At what thickness of a film with (10-11) faces does the mean nearest-neighbour distance of SrMg2As2 (P-3m1) reach 2.749 Å within 0.002 Å? Runs with HSE06 in the unnamed plane-wave code settle this. Calculations are available only at 6.8, 10.1, 13.5 and 16.9 Å, so the answer must be chosen from these settings.

A first calculation at 10.1 Å yields 2.741 Å. With the value below the target and no slope available from one run, a second run is made at 13.5 Å, giving 2.749 Å. The result is within the tolerance, which ends the search after two runs.